### Adjusting pressure to reach a chosen maximum zone-centre phonon frequency without LO shift in YAlIn2N4 (I4/mmm)

Aim: find the pressure at which the maximum zone-centre phonon frequency without LO shift of YAlIn2N4 (I4/mmm) reaches 544 cm⁻¹, within 2 cm⁻¹. Calculations with MACE-MPA-0+D3(BJ) in MACE answer this. The available settings are 0, 2, 4 and 8 GPa. No other setting can be run.

Start at 2 GPa. The run gives 535 cm⁻¹.

Below the target. One point gives no direction. Second run at 0 GPa: 527 cm⁻¹.

A straight line through the last two runs reaches the target at about 4.2 GPa. The nearest available setting is 4 GPa. It gives 544 cm⁻¹.

This is within the tolerance. The search ends.